## Finding the biaxial strain in the (001) plane that gives Zr2SiSnO8 (I-4m2) a target density

We determine the biaxial strain in the (001) plane at which Zr2SiSnO8 (I-4m2) has a density of 5.269 g/cm³. The tolerance is 0.010 g/cm³. Calculations use rigid-ion Morse as implemented in LAMMPS 22 Jul 2025. Calculations are available only at -1, 0, +1 and +2 %.

The initial setting is 0 %. It yields 5.193 g/cm³.

The result to date is too low. The next step follows from the fact that stretching a crystal usually lowers its density. Setting -1 % gives 5.265 g/cm³. This is within the tolerance, so no further run is needed.